Among 9 crystals of space group R-3m, a crystal with a density of 5.386 g/cm³, within 0.200 g/cm³, was sought. Candidates were calculated one after another with PBEsol in the unnamed code. Each candidate's mean atomic mass was available in advance and is shown in the table below.

```json
[
  {"candidate": "Li2Mg4CoAu", "mean atomic mass (u)": 45.9},
  {"candidate": "Nb5CN4", "mean atomic mass (u)": 53.3},
  {"candidate": "Hf4WSi5", "mean atomic mass (u)": 103.8},
  {"candidate": "Zr3NbC2N2", "mean atomic mass (u)": 52.3},
  {"candidate": "Nb2AlC", "mean atomic mass (u)": 56.2},
  {"candidate": "NiO", "mean atomic mass (u)": 37.3},
  {"candidate": "CoCu3", "mean atomic mass (u)": 62.4},
  {"candidate": "Mg3ZnSi2O8", "mean atomic mass (u)": 23.0},
  {"candidate": "HfW4C5", "mean atomic mass (u)": 97.4}
]
```

The choice was guided by earlier results for crystals of space group R-3m, in which a higher mean atomic mass mostly went with a higher density. Starting with CoCu3, the density was found to be 9.353 g/cm³. The result was too high. A candidate with a lower mean atomic mass was therefore chosen, NiO at 37.3 u, and it gave 7.096 g/cm³. As the result lay above the target, Mg3ZnSi2O8 was taken next for its lower mean atomic mass of 23.0 u, and it gave 4.034 g/cm³. No candidate was found to meet the requirement. From the computed values and the search rule, the mean atomic mass of the wanted crystal was expected to lie between 23.0 u and 37.3 u. None of the candidates not yet calculated fell there. The best result remained 4.034 g/cm³, obtained for Mg3ZnSi2O8, after three runs in total.